**A search of crystals that contain hafnium for a target volume per atom**

The task is to find, among 10 crystals that contain hafnium, a crystal whose volume per atom is 13.7 Å³, allowing a deviation of 0.4 Å³. We calculate the candidates one after another with r2SCAN in the unnamed plane-wave code.

We already know the mean atomic mass of all candidates. It is listed below.

| candidate | mean atomic mass (u) |
|---|---|
| ZrHfMo2Si4 (Pmm2) | 71.74 |
| Zr4HfSe10 (Immm) | 88.87 |
| Hf2Pd (I4/mmm) | 154.47 |
| Y4HfN5 (I4/m) | 60.41 |
| HfP (P6_3/mmc) | 104.73 |
| MgHfSe3 (R-3) | 87.94 |
| Ba3HfSn2O9 (P-3m1) | 64.79 |
| HfTaNb2C4 (P4/mmm) | 74.16 |
| SrHfO3 (I4/mcm) | 62.82 |
| HfSnTe4 (Imma) | 134.60 |

It helps to know a trend seen in earlier results for crystals that contain hafnium: a higher mean atomic mass usually comes with a larger volume per atom. We rely on this trend when picking candidates.

For the first run we choose ZrHfMo2Si4, and obtain 16.4 Å³.

We are above the target, so we look for a lower mean atomic mass. The choice falls on Y4HfN5, with 60.41 u, which gives 13.9 Å³.

Since the value lies within the tolerance, this is the crystal we set out to find. In total the search required two runs.